Screening crystals of three elements for a crystal with a given minimum direct gap

The question here is which of 8 crystals of three elements has a minimum direct gap of 2.8 eV, within 0.1 eV. The minimum direct gap is calculated with r2SCANh in VASP, one candidate at a time. All structures were first relaxed with HSE06+D3 and then used as they were.

For each candidate, the mean atomic mass is known in advance, as listed here.

| candidate | mean atomic mass (u) |
|---|---|
| H6SeC8 (P2_1) | 12.07 |
| H6C8S (P2_1) | 8.95 |
| As2Te2Se (R-3m) | 96.80 |
| Bi2Te2Se (R-3m) | 150.43 |
| Bi4As2Se3 (P-3m1) | 135.85 |
| H4C8N (P-1) | 8.78 |
| TeH6C8 (P2_1) | 15.32 |
| H6C8O (P2_1) | 7.88 |

The choice is guided by a trend seen in earlier results for crystals of three elements: a higher mean atomic mass mostly comes with a smaller minimum direct gap.

We begin with Bi4As2Se3, which gives 0.9 eV. The result is too low. Following the rule of thumb, we pick TeH6C8, which has a lower mean atomic mass of 15.32 u, and obtain 2.8 eV. This is the crystal we wanted, and the search ended after two runs.